The task: find, among 8 crystals that contain lead, a crystal whose maximum zone-centre phonon frequency without LO shift equals 263 cm⁻¹ to within 7 cm⁻¹. PET-OMAD-S calculations in UPET handle one candidate at a time.

From earlier calculations we already know the mean nearest-neighbour distance of every candidate. The table collects these values.

| candidate | mean nearest-neighbour distance (Å) |
|---|---|
| Si3Pb3C2 (P3m1) | 2.3443 |
| ZnPb2SeS2 (P3m1) | 2.7658 |
| LaAgPb2 (P4/nmm) | 3.1448 |
| Ge7Pb (P3m1) | 2.4932 |
| Li2InPb (P4/mmm) | 2.9724 |
| CsRbPbI5Br (Imm2) | 3.1502 |
| ZnPbSeS (P3m1) | 2.4880 |
| Zn4PbSe2S3 (I4mm) | 2.4526 |

Earlier results on crystals that contain lead guide the search. In that group, crystals whose mean nearest-neighbour distance is larger mostly have a lower maximum zone-centre phonon frequency without LO shift. First we compute Zn4PbSe2S3 and find a maximum zone-centre phonon frequency without LO shift of 301 cm⁻¹. That is too high, so we take a crystal with a larger mean nearest-neighbour distance: ZnPbSeS, with 2.4880 Å. It gives 296 cm⁻¹. Since the value is too high, we choose Ge7Pb, with a larger mean nearest-neighbour distance of 2.4932 Å, and obtain 266 cm⁻¹. The result satisfies the target 263 cm⁻¹, so the search ends here. It takes three runs.